We search 16 crystals that contain phosphorus for one whose band gap equals 1.732 eV within 0.080 eV. Each candidate requires a calculation with r2SCAN+rVV10, carried out in VASP. Structural relaxation was carried out beforehand, with PBEsol. For all candidates, the mean atomic mass is known in advance:

```
candidate           mean atomic mass (u)
CaZn2P2 (P-3m1)                       47
TaNb2P3 (Amm2)                        77
AuAsP2Se7 (C2)                        81
AlGa2P3 (P3m1)                        43
BPO4 (P1)                             18
Ca3Ag3AsP2 (P-6)                      65
AlIn3P4 (I-42m)                       62
AlGa2P3 (Cc)                          43
Ga3P2N (Cmc2_1)                       48
Ca3PCl3 (Pm-3m)                       37
Ga2In2As3P (R3m)                      78
Ga2In4Sb3P3 (P3m1)                    88
Al6Sb2AsP3 (Pm)                       48
B4AsPN2 (P1)                          22
Al4Sb2AsP (Cm)                        57
AlGaInP3 (Imm2)                       51
```

The choice is guided by earlier results for crystals that contain phosphorus, which show that those with a higher mean atomic mass mostly have a smaller band gap.

The first candidate is Ga3P2N, and its band gap comes out as 1.863 eV. The result exceeds the target. The next candidate therefore has a higher mean atomic mass: AlGaInP3 (51 u), which gives 1.778 eV. This agrees with the target of 1.732 eV within the tolerance, which identifies the crystal sought after two runs.